### Tuning the volume per atom of Ca2Ge (P6_3/mmc) by pressure

The aim was to find the pressure at which the volume per atom of Ca2Ge (P6_3/mmc) reached 23.72 Å³, within 0.20 Å³. This was done with PBEsol calculations in GPAW. Runs were possible at 0, 2, 4 and 8 GPa and at no intermediate or further settings.

At 2 GPa, the first run gave 24.58 Å³.

The value so far was too high. Since pressure lowers the volume per atom, the next run used 4 GPa, which gave 23.64 Å³.

The search was therefore finished, having reached 23.72 Å³ within the tolerance.

According to an interpolation between the runs, exactly 23.72 Å³ corresponded to about 3.83 GPa.